**Searching crystals of three elements for a wanted value of Young's modulus**

The exercise asked which of 9 crystals of three elements had a Young's modulus of 86.82 GPa, within 10.00 GPa. The Young's modulus was calculated with PET-MAD-S 1.6 in UPET 0.3.1, one candidate at a time.

From earlier calculations, the volume per atom was available for all candidates, as shown here.

| candidate | structure | volume per atom (Å³) |
|---|---|---|
| HfVSi2 | P2_1/m | 14.97 |
| Hg3PbS4 | P-43m | 28.28 |
| In3P2N | P3m1 | 22.07 |
| Nb3WSi2 | C2 | 15.76 |
| Mg3Te2Se | C2/m | 24.32 |
| Zr3WSi4 | Pm | 16.48 |
| ZrTaN2 | P-6m2 | 11.20 |
| Ta2CS | P6_3/mmc | 13.66 |
| In2TeS2 | I4_1md | 31.76 |

For crystals of three elements, earlier results indicated that a larger volume per atom mostly went with a lower Young's modulus. We used this to choose among the candidates.

The first candidate was HfVSi2, whose Young's modulus came out as 254.89 GPa. The last value exceeded the target, so Mg3Te2Se, with its larger volume per atom of 24.32 Å³, was calculated next, giving 82.96 GPa. This crystal met the target within the tolerance, and the search ended after two runs.